# Al4SbP3 (R3m): finding the right strain along [0001] under uniaxial stress for a target band gap

Task: tune the strain along [0001] under uniaxial stress until Al4SbP3 (R3m) has a band gap of 0.415 eV, within 0.009 eV. All runs are r2SCAN in VASP. The structures used here were relaxed with PBE first. The available settings are limited to -2, -1, 0, +1 and +2 %, and the answer must be sought among these.

Starting point -2 %, result 0.442 eV. Since the first run already used an extreme setting and its value was too high, the search can only move one way. 0 % is next and gives 0.376 eV. Drawing a straight line through the last two points puts the target near -1.2 %. So next is -1 %: 0.412 eV. That is within the tolerance, so the search stops here after three runs.